Locating a crystal of specified ionisation energy among films that contain caesium

The task is to find, among 13 films that contain caesium, one with an ionisation energy of 6.86 eV to within 0.20 eV. Candidates are calculated one by one with PBE in VASP.

Earlier calculations give the band gap of every candidate, as set out in the following table.

| candidate | crystal structure | film | band gap (eV) |
|---|---|---|---|
| CsSbF6(11-20) | R-3 | 4.1 Å | 5.296 |
| CsI3(001) | Pnma | 15.7 Å | 1.953 |
| CsRbPtCl6(110) | F-43m | 7.4 Å | 2.145 |
| CsClO3(100) | Pmn2_1 | 9.8 Å | 5.143 |
| CsClO4(001) | F-43m | 12.1 Å | 5.223 |
| CsRbH2(11-20) | R-3m | 11.0 Å | 2.031 |
| CsNa2BO3(100) | – | 9 Å, O at the surface | 1.646 |
| Cs2PtC2(11-20) | P-3m1 | 11.5 Å | 0.681 |
| Cs2CaZnBr6(110) | Fm-3m | 15.7 Å | 2.654 |
| CsLaNF(11-20) | R3m | 5.8 Å | 0.635 |
| CsGaS2(001) | C2/c | 11.0 Å | 2.642 |
| CsKF2(110) | P4/mmm | 5.8 Å | 4.309 |
| CsLuS2(11-20) | R-3m | 6.0 Å | 1.760 |

For films that contain caesium, earlier calculations indicate that the ionisation energy is mostly higher where the band gap is larger. The selection of candidates follows this trend.

Cs2PtC2(11-20) is taken first. Its ionisation energy is 1.86 eV. The value lies below the target, so CsClO3(100), whose band gap of 5.143 eV is larger, is calculated next, giving 6.25 eV. The result falls short of the target. The next candidate is therefore CsSbF6(11-20), whose band gap is larger at 5.296 eV, and it yields 9.27 eV. With the result above the target, CsClO4(001) follows, having a band gap of 5.223 eV, which is smaller. Its result is 6.99 eV. The result falls within the tolerance of the target, so this is the crystal being sought.